Using optB88-vdW in CP2K 2026.2, we look for the strain along [1-100] under uniaxial stress at which the uniaxial stress of ZrHfCN (P3m1) comes to 9.8 GPa, with a tolerance of 1.0 GPa. For this question, the available settings are -2.4, -1.2, +1.2 and +2.4 %, and we cannot compute any values in between.

At −2.4 %, our first run yields −10.2 GPa. The current value is too low, and more stretching needs more tensile stress. The next setting is therefore +1.2 %. It returns 4.8 GPa. We fit a straight line to the last two runs and find the target at roughly +2.4 %. Running at +2.4 %, the nearest available setting, gives 9.4 GPa. Since the value is within the tolerance, the search ends.